We have 8 crystals that contain nitrogen. We look for one with a band gap of 0.81 eV, within 0.09 eV. Each candidate is calculated separately with PBE, using CP2K. All structures were first relaxed. This was done with PBEsol.

For every candidate we already know the mean atomic mass. The table gives it.

```
candidate	mean atomic mass (u)
YGa5N6 (P2/m)	43.5
Ge3N4 (P31c)	39.1
BN (wurtzite)	12.4
Hf3Nb2Cr3N8 (Pm)	61.8
YInN2 (P-3m1)	57.9
Na2NbNO6 (R32)	24.9
Li2Cu2NCl (Immm)	31.7
B2PN (P-4m2)	16.7
```

Among crystals that contain nitrogen, a higher mean atomic mass mostly goes with a smaller band gap. This is known from earlier results, and it guides our choice.

1. First we calculate Ge3N4. This gives 2.36 eV.
2. We are too high. A crystal with a higher mean atomic mass should help. YInN2 has 57.9 u and gives 0.80 eV.

This crystal meets the target of 0.81 eV. We stop after two runs.